Question: at which pressure does the mean nearest-neighbour distance of SrLi2SnS4 (I-42m) reach 2.507 Å, within 0.002 Å? Answered by calculations with PET-OMat-S in UPET. The calculations can be done at 0, 1, 2 and 3 GPa and at no other settings.

Initial setting 0 GPa. Result: 2.517 Å. The value is too high. Pressure usually brings the atoms closer together, so the search moves to 1 GPa, which gives 2.506 Å. The target was 2.507 Å, and this result is within tolerance. Done. For exactly 2.507 Å, interpolation gives about 0.91 GPa.